We sought, among 9 crystals of space group P3m1, a crystal with a minimum optical phonon frequency of 54.3 cm⁻¹, within 3.0 cm⁻¹. The minimum optical phonon frequency was calculated for one candidate at a time with PET-MAD-S 1.6 in UPET.

The bulk modulus of each candidate, as known from earlier calculations, is listed in the table below.

| candidate | bulk modulus (GPa) |
|---|---|
| GaCuS2 | 75 |
| HfSi2Ge2C | 103 |
| Al3In3Sb4As2 | 50 |
| CdCu3S4 | 79 |
| TiNb2MoN4 | 252 |
| GeSn2Pb | 42 |
| TaSi5C6 | 206 |
| Cd5HgTe3S3 | 45 |
| Nb5MoAs3C3 | 200 |

For crystals of space group P3m1, earlier calculations indicate that the minimum optical phonon frequency is mostly higher where the bulk modulus is higher. This relation informed the order in which candidates were examined.

1. For TaSi5C6, taken first, the result is 86.8 cm⁻¹.
2. As the result exceeds the target, we turned to HfSi2Ge2C, whose bulk modulus is lower (103 GPa). The calculated value is 56.2 cm⁻¹.

Its value matches the target of 54.3 cm⁻¹ within the tolerance, so this is the crystal being looked for.